The task is to find the strain along [001] under uniaxial stress at which TiAlIrRu (P4mm) has a minimum optical phonon frequency of 140.37 cm⁻¹, to within 0.50 cm⁻¹. The calculations use PBE in VASP. Only -1.5, 0, +1.5 and +3 % can be chosen as settings for a run.

We begin with 0 %, which gives 138.46 cm⁻¹. Since the result is too low and one run gives no direction, we add a run at +1.5 %. It gives 135.19 cm⁻¹. The linear estimate from the two latest results is about -0.9 %. The closest setting to that is -1.5 %, which gives 140.54 cm⁻¹. At -1.5 % we get 140.54 cm⁻¹, which meets the target of 140.37 cm⁻¹. The search took three runs.